We used GPAW with PBEsol to work out which biaxial strain in the (110) plane gave LaYSc2O6 (I-42m) a band gap of 3.033 eV, allowing 0.010 eV either way. Only the settings 0, +0.5, +1 and +1.5 % are admissible for the calculations.

The first run, at 0 %, gave 3.257 eV. That first run, at the outermost setting, gave a value that was too high. Nothing lay past it, so we went the other way to +1 %, and the result was 3.107 eV.

The linear estimate from the last two runs put the target at about +1.49 %, so we went to +1.5 %, the nearest available setting. That gave 3.035 eV. This was close enough to 3.033 eV, so no further runs were needed.